Which biaxial strain in the (0001) plane gives MoSnS4 (P-6m2) a maximum zone-centre phonon frequency without LO shift of 418 cm⁻¹, within 1 cm⁻¹? Runs with PBE+D3(BJ) in VASP settle the question. Calculations are available only at the following settings: -0.75, 0, +0.75 and +1.5 %.

A first run is made at 0 %. It gives 426 cm⁻¹. A second run is needed to find the direction, since the value is too high. At +0.75 % it gives 418 cm⁻¹. The value falls inside the tolerance around the target, 418 cm⁻¹, and the search ends.